Using PBEsol in VASP 6.6.1, I look for the strain along [010] under uniaxial stress at which GaSb3Te5Se (Imm2) reaches a volume per atom of 28.55 Å³, within 0.03 Å³. I can run calculations only at the following settings: -1, 0, +1 and +2 %.

Starting at 0 %, I get 28.73 Å³.

The value so far is too high. Since stretching a crystal usually gives it more volume, I moved to -1 %, which gives 28.54 Å³.

This meets the target within the tolerance, which ends the search after two runs.

I estimate by interpolation that exactly 28.55 Å³ corresponds to about -0.95 %.